At which strain along [100] under uniaxial stress does the maximum atomic spin moment of MnCuP (P4/nmm) come to 2.72 μB, within 0.01 μB? This is determined by calculations with PBE in GPAW 26.7.0. No settings other than -2.4, -1.2, 0, +1.2 and +2.4 % can be run.

The first run, at 0 %, gives 2.76 μB. This is too high, and the direction is not yet known. A second run at +2.4 % gives 2.84 μB. The last two runs, joined by a straight line, point to roughly -1.2 %. Run at -1.2 %: 2.72 μB. -1.2 % gives 2.72 μB, which is within tolerance. The search is complete after three runs.